### Share of Te replaced by S required for a target lattice parameter a of GeTe (single layer)

Calculations with SevenNet-0 in SevenNet 0.13.0 determine the share of Te replaced by S at which the lattice parameter a of GeTe (single layer) comes to 3.75 Å, within 0.02 Å. The accessible settings are limited to 0, 16.7, 50, 83.3 and 100 %.

The first run, at 0 %, gives 4.22 Å. With the first run at an extreme setting giving too high a value, the search can continue on one side only. It continues with 16.7 %, which gives 4.19 Å. Not far enough yet. Continuing to 50 % gives 4.03 Å.

The last step went the right way but not far enough, so the next run is at 100 %, further on. It gives 3.69 Å. The target lies between the results at 50 % and 100 %, so the next run is at 83.3 %, between them. It gives 3.75 Å. The target 3.75 Å is met within the tolerance, which ends the search after five runs.